At what biaxial strain in the (001) plane does the product of resistivity and mean free path of IrO2 (rutile) reach 11.799 ×10⁻¹⁶ Ω m², to within 0.030 ×10⁻¹⁶ Ω m²? In this example we answer that question with PBEsol calculations in VASP 6.6.1. Each calculation has to use one of the settings listed here: -2.4, -1.2, 0, +1.2 and +2.4 %.

The first run, at +2.4 %, gives 12.160 ×10⁻¹⁶ Ω m². Our first run sat at one end of the range of settings, and the value it gave was too high. The only way forward is towards the other end, so we try +1.2 % next and obtain 12.069 ×10⁻¹⁶ Ω m². A linear estimate from the last two runs points to about −2.4 %. The nearest setting we can use is −2.4 %, and it gives 11.628 ×10⁻¹⁶ Ω m². The last two runs define a straight line, which crosses the target near −1.0 %. The closest setting on offer is −1.2 %. It gives 11.810 ×10⁻¹⁶ Ω m². The result is close enough to the target value of 11.799 ×10⁻¹⁶ Ω m², so no further runs are needed.

Here, in order, is the full list of runs that we have just worked through.

| strain (%) | resistivity × mean free path (×10⁻¹⁶ Ω m²) |
|---|---|
| 2.4 | 12.160 |
| 1.2 | 12.069 |
| −2.4 | 11.628 |
| −1.2 | 11.810 |